We wish to determine the biaxial strain in the (110) plane for which La2NiO4 (I4/mmm) has a strain normal to the plane of -2.55 %, allowing a tolerance of 0.30 %. Each trial is a calculation with PBEsol, carried out in VASP. Calculations are available only at the following settings: -2.4, -1.2, +1.2 and +2.4 %.

Starting at -2.4 %, we obtain 2.90 %.

As the value found so far is too high and a crystal that is stretched in a plane usually gets thinner across it, the search continues with +1.2 %. The result at this setting is -1.30 %.

Drawing a straight line through the two most recent points, we expect the target at roughly +2.3 %. The closest setting we can use is +2.4 %. It gives -2.53 %.

At +2.4 % we obtain -2.53 %, which is within the required tolerance of the target. This concludes the search after three runs.

For reference, the table below lists every run described above, in the order in which it was made.

| strain (%) | normal strain (%) |
|---|---|
| -2.4 | 2.90 |
| 1.2 | -1.30 |
| 2.4 | -2.53 |